**Searching crystals of two elements for a target band gap**

The task is to find, among 11 crystals of two elements, one with a band gap of 2.69 eV (within 0.20 eV). Candidates are calculated one by one using r2SCAN in Quantum ESPRESSO 7.5. Relaxation of the structures was done separately, with PBE. The candidates and their known mean atomic mass are as follows.

```
candidate	mean atomic mass (u)
ScN (WC type)	29.5
NiSi (Pmmn)	43.4
ScIr2 (cubic Laves)	143.1
AgBr (rock salt)	93.9
LiC (Immm)	9.5
LiCl (wurtzite)	21.2
LiO (P6_3/mmc)	11.5
TiO2 (I4_1/amd)	26.6
TiO2 (Fd-3m)	26.6
TiC (rock salt)	29.9
TaW (Cmmm)	182.4
```

Earlier results for crystals of two elements show that those with a higher mean atomic mass mostly have a smaller band gap. We use this to choose the next candidate. For NiSi, the first candidate, the calculation gives 0.00 eV. The value falls short, so we pick LiO, with a lower mean atomic mass of 11.5 u. Its result is 2.52 eV. That matches 2.69 eV within the tolerance, so this is our crystal.